We look for the biaxial strain in the (0001) plane that brings the volume per atom of NiTe (NiAs type) to 18.22 Å³, allowing a deviation of 0.01 Å³. Each run uses SevenNet-l3i5 in SevenNet. Keep in mind that the crystal can be computed at -1.5, -1, -0.5 and 0 % only.

A first run is made at 0 %, and it gives 18.49 Å³. The value so far is too high. Since stretching a crystal usually gives it more volume, the next setting to try is −0.5 %, which gives 18.39 Å³.

A linear estimate based on the last two runs gives about −1.35 %. Running at the nearest setting, −1.5 %, yields 18.21 Å³. No more runs are needed, since this result is within the tolerance of the target.